Among 9 crystals with the rock-salt structure, one with a bulk modulus of 116 GPa within 3 GPa is searched for. Each candidate is calculated in turn with r2SCAN+rVV10 using VASP. Earlier calculations give the following values of mean nearest-neighbour distance for the candidates.

```
candidate,mean nearest-neighbour distance (Å)
InAu,2.83
RbH,2.98
NbC,2.25
YSb,3.10
SnSb,3.06
SnPb,3.12
EuTe,3.25
ZrSi,2.70
InTe,3.10
```

The choice is guided by a trend seen in earlier results for crystals with the rock-salt structure: as the mean nearest-neighbour distance rises, the bulk modulus mostly falls.

1. The search starts with InTe, for which 49 GPa is obtained.
2. Too low. A smaller mean nearest-neighbour distance is chosen next, that of InAu (2.83 Å), which yields 82 GPa.
3. The result is too low. ZrSi, whose mean nearest-neighbour distance is smaller at 2.70 Å, follows and gives 118 GPa.

This crystal is therefore the one that was sought, and the search ends.